### Search over biaxial strain in the (10-10) plane for a wanted mean nearest-neighbour distance of LuOs3B2 (P6/mmm)

Calculations with r2SCAN in the unnamed code were used to find the biaxial strain in the (10-10) plane at which LuOs3B2 (P6/mmm) has a mean nearest-neighbour distance of 2.3006 Å, within 0.0020 Å. The answer has to be looked for among -1.6, -0.8, 0, +0.8 and +1.6 %, since runs are possible at these settings only.

First, a run at 0 % was made, giving 2.3238 Å.

The run so far gave a value that is too high, and stretching a crystal usually moves its atoms apart. This points towards -1.6 %, which was run next and gave 2.3016 Å.

The target of 2.3006 Å is met within the tolerance, so no further runs were needed.